This entry searches 10 crystals that contain nitrogen for a minimum direct gap of 1.82 eV within 0.08 eV. Each candidate is calculated in turn with WC in SIESTA. The following values of mean nearest-neighbour distance come from earlier calculations on the candidates.

| candidate | mean nearest-neighbour distance (Å) |
|---|---|
| Y2Si3N4O3 (P-42_1m) | 1.80 |
| Ge3N4 (P6_3/m) | 1.85 |
| Zr3Si3N8 (R-3m) | 1.98 |
| Zr2N2O (I4/mmm) | 2.04 |
| Sc2InN3 (I4/mmm) | 2.22 |
| GaAl3N4 (P3m1) | 1.91 |
| CaGeN2 (I-42d) | 2.02 |
| HfCdN2 (I4_1/amd) | 2.21 |
| AlGa2N3 (Cmc2_1) | 1.91 |
| GaN (zinc blende) | 1.96 |

Within crystals that contain nitrogen, earlier data link a larger mean nearest-neighbour distance with a smaller minimum direct gap in most cases. This guides the choice, and the rule is not applied beyond crystals that contain nitrogen.

1. The first candidate is HfCdN2, with a minimum direct gap of 1.67 eV.
2. The result falls short of the target. Next is Zr2N2O, whose mean nearest-neighbour distance is smaller at 2.04 Å, and it gives 1.84 eV.

The search stops here, since this crystal meets the target. Total: two runs.